# Matching a wanted minimum direct gap among crystals that contain boron

Using vdW-DF-cx in SIESTA 5.4.2, I searched 11 crystals that contain boron for a minimum direct gap of 0.62 eV, within 0.08 eV, one calculation at a time. I used crystal structures that had already been relaxed with PBE+D3(BJ).

The table gives the mean atomic mass of each candidate, which I knew beforehand:

```
candidate  structure  mean atomic mass (u)
Al3B5N8           Pm                  15.4
AlB7N8         P-6m2                  13.4
AlGa3B2N6      P-6m2                  28.5
InB3PN3         Pmm2                  27.5
AlBN2             R3                  16.5
AlB3N4          Imm2                  14.4
AlB3P4          Imm2                  22.9
GaB3PN3         Pmm2                  21.9
AlB3As4         Imm2                  44.9
AlB3PN3         Pmm2                  16.6
Al3B3P2N4       Amm2                  19.3
```

In earlier results for crystals that contain boron, a higher mean atomic mass is mostly paired with a smaller minimum direct gap. I used that pattern to decide which candidate to try.

1. I started with Al3B3P2N4, which gives 1.23 eV.
2. That is too high, so next comes a crystal with a higher mean atomic mass: InB3PN3, with 27.5 u. It gives 0.40 eV.
3. Drawing a straight line through the last two results, I expect the target near a mean atomic mass of 25.3 u. The closest candidate left is AlB3P4, at 22.9 u, which gives 0.67 eV.

This crystal fits the target of 0.62 eV, and I stopped there after three runs.